The aim was to find the pressure at which the band gap of CsCu2Br3 (Cmcm) reached 3.571 eV within 0.010 eV. This was determined from GLLB-SC calculations in GPAW 26.7.0. All crystal structures had been relaxed with PBEsol before these calculations. The grid of settings comprised 0, 1, 2 and 3 GPa only.

The first run, at 3 GPa, gave 3.546 eV. A value that was too low came from the first run, which used an extreme setting. The remaining settings all lay on one side, so 1 GPa was taken next, with a result of 3.608 eV. The straight line through the previous two runs crossed the target at about 2.2 GPa. At 2 GPa, the setting nearest to this, the value was 3.575 eV. This agreed with the target of 3.571 eV within the tolerance, and no more runs were needed after three runs.